Which pressure gives CdO (rock salt) a density of 8.133 g/cm³, to a tolerance of 0.030 g/cm³? Runs with PBE in VASP 6.6.1 settle the question. Only the settings 0, 3, 6 and 12 GPa may be used for the runs.

A first run at 0 GPa gives 7.796 g/cm³. The last value was too low, and pressure raises the density. Accordingly, 6 GPa is tried next and yields 8.138 g/cm³.

That result lies within the tolerance, and the search is complete. The runs, interpolated, put exactly 8.133 g/cm³ at a setting of about 5.91 GPa.